**Crystals that contain yttrium: selection by shear modulus**

Calculations with PET-OMAD-S in UPET, made for one candidate at a time, are used to identify which of 12 crystals that contain yttrium has a shear modulus of 136.54 GPa, within 5.00 GPa.

For each candidate, the formation energy is known from earlier calculations and is given here.

| candidate | structure | formation energy (eV/atom) |
|---|---|---|
| YScGaAu | P-43m | -0.718 |
| Y6InPbC2 | P4/mmm | -0.636 |
| YSc2Al3N6 | P3m1 | -1.562 |
| YSc3Cu4 | Im-3m | -0.238 |
| Y3PbS4 | Pm-3m | -1.652 |
| YSc5N6 | P2/m | -2.033 |
| Y2C3N6 | C2/m | -0.881 |
| YSc2AlGaIn3N8 | Cm | -0.800 |
| Y3Sc2InP6 | P3m1 | -1.308 |
| Y3Mg3CuAg2 | Amm2 | -0.082 |
| Y3Mg2Tl | P-3m1 | -0.249 |
| YAlInN3 | P-3m1 | -0.873 |

Earlier results for crystals that contain yttrium show that those with a higher formation energy mostly have a lower shear modulus, and this guides the choice. For the first candidate, YSc3Cu4, the shear modulus comes out as 38.25 GPa. Too low a result leads to YSc2Al3N6, a candidate with a lower formation energy (-1.562 eV/atom). The calculation gives 143.90 GPa. From a straight line through the two latest points, a formation energy of about -1.470 eV/atom is expected to meet the target. Next comes Y3Sc2InP6, whose formation energy of -1.308 eV/atom is the closest available, with a result of 44.20 GPa. The search ended without a match. Based on the results gathered and the rule that guided the search, the wanted crystal was expected to have a formation energy between -1.562 eV/atom and -1.308 eV/atom, yet none of the untried candidates fell within that range. The closest result was that of YSc2Al3N6, at 143.90 GPa.